Among 9 crystals of two elements, I looked for one with a linear thermal expansion coefficient at 300 K of 4 ×10⁻⁶/K (within 1 ×10⁻⁶/K), calculating the candidates one after another with PBEsol in Quantum ESPRESSO. The candidates and their shear moduli, as obtained in earlier calculations, are as follows:

| candidate | structure | shear modulus (GPa) |
|---|---|---|
| ZrZn | CsCl type | 50.4 |
| KW3 | Fm-3m | 58.4 |
| SiC | P6_3mc | 186.0 |
| LiBr | rock salt | 19.0 |
| NbMo3 | Fm-3m | 112.4 |
| AlN | R3m | 119.6 |
| AlRh | NiAs type | 75.3 |
| InPd3 | Cu3Au type | 48.8 |
| Ga2Pd | antifluorite | 18.9 |

Among crystals of two elements, earlier results indicate that a higher shear modulus usually goes with a smaller linear thermal expansion coefficient at 300 K. That trend is used to guide the search. Starting with LiBr, the calculation gives 44 ×10⁻⁶/K. That is too high, so the next candidate should have a shear modulus that is higher: SiC, with 186.0 GPa. It gives 2 ×10⁻⁶/K. As the result lies below the target, the search continues with AlN, where the shear modulus is lower at 119.6 GPa, and obtains 3 ×10⁻⁶/K. This crystal fits the requirement, so no further candidates need to be checked.